Goal: a formation energy of -0.48 eV/atom, within 0.10 eV/atom, among 11 crystals of space group Imma. Method: PBE in VASP, applied to one candidate after another. Previous calculations already give one property for each candidate. That property is the mean nearest-neighbour distance. The table shows it.

```
candidate,mean nearest-neighbour distance (Å)
YZnPb,2.99
MgGaInO4,2.04
Mg3ZnO4,2.12
TiVW,2.70
ZrNbMn,2.71
LaLuCl2O2,2.54
ScPdRu,2.69
ZrTaMn,2.72
SrZrO3,2.19
SrSnO3,2.17
CaMnSnO4,2.14
```

Earlier results for crystals of space group Imma show a trend. Those with a larger mean nearest-neighbour distance mostly have a higher formation energy. We use this to guide the choice.

1. We start with SrZrO3. The result is -3.32 eV/atom.
2. We are below the target. We pick a crystal with a larger mean nearest-neighbour distance. That is YZnPb, with 2.99 Å, and it gives -0.25 eV/atom.
3. Above the target, so we move to a smaller mean nearest-neighbour distance. ZrTaMn (2.72 Å) yields -0.14 eV/atom.
4. The rule of thumb does not hold for ZrTaMn. Its result moved away from the target. Clearly, the mean nearest-neighbour distance is not the only factor. We are above the target. We pick a crystal with a smaller mean nearest-neighbour distance. That is ScPdRu, with 2.69 Å, and it gives -0.46 eV/atom.

This is the crystal we wanted. No further candidates are needed.